We look for the share of Br replaced by Cl that brings the electronic permittivity of MgBr2 (CdI2 type) to 3.42, within 0.03, calculating each setting with PBE+D3(BJ) in VASP. Only the settings 0, 25, 75 and 100 % are available, so the search is limited to these values.

Run one is at 75 %. It gives 3.01. Too low so far. To learn which way to move, we add a run at 0 %, which gives 3.43. This meets the target of 3.42 within the tolerance. The search is complete. For exactly 3.42, interpolation between the runs suggests a setting of about 1.8 %.